Selection of a crystal by minimum direct gap from crystals that contain aluminium

Which of 9 crystals that contain aluminium has a minimum direct gap of 1.3 eV, within 0.1 eV, is determined with rev-vdW-DF2 in VASP, the minimum direct gap being calculated for one candidate at a time. Relaxation of the structures had been carried out beforehand with PBEsol.

Values of the mean atomic mass are known for all candidates and are summarised below.

```
candidate   structure  mean atomic mass (u)
AlCuGeSe4         I-4                  68.4
GaAlN2           P3m1                  31.2
Al4C3            R-3m                  20.6
Ga3AlAs4        I-42m                  67.0
LiAlS2           P3m1                  24.5
La2ScAlO6      P4/mmm                  44.6
Al2S3              Cc                  30.0
K4TaAlCl12       R-3m                  43.9
AlF3             R-3c                  21.0
```

Earlier results for crystals that contain aluminium show that a higher mean atomic mass mostly goes with a smaller minimum direct gap. This is used to guide the choice.

A minimum direct gap of 2.0 eV is obtained for the first candidate, Al4C3. The result exceeds the target, and a candidate with a higher mean atomic mass is therefore chosen, namely LiAlS2 (24.5 u). It yields 1.5 eV. A straight line through the last two results places the target at a mean atomic mass of about 26.1 u. Of the remaining candidates, Al2S3 comes nearest (30.0 u) and gives 2.9 eV. With Al2S3, the search moves away from the target despite the rule of thumb, indicating that the mean atomic mass is not all that counts. Further candidates are considered. Since the target has been exceeded, K4TaAlCl12 is chosen for its higher mean atomic mass of 43.9 u, and it gives 1.3 eV. A value of 1.3 eV is obtained for K4TaAlCl12, which meets the target. In total, four runs were made.